## Minimum direct gap of CsMgCl3 (P6_3/mmc) as a function of biaxial strain in the (0001) plane

This section searches for the biaxial strain in the (0001) plane that gives CsMgCl3 (P6_3/mmc) a minimum direct gap of 5.136 eV, with a tolerance of 0.004 eV. All runs use PBE, as implemented in VASP. The available settings are limited to -0.5, 0, +0.5 and +1 %.

The search begins at 0 %, with a result of 5.111 eV.
The value is below the target. Since a single run gives no direction, a second run follows at +0.5 %, with 5.084 eV.
A straight line through the two latest runs meets the target at roughly -0.46 %. The next run is therefore at -0.5 %, the nearest available setting, giving 5.138 eV.
With this result inside the tolerance, the search is complete after three runs.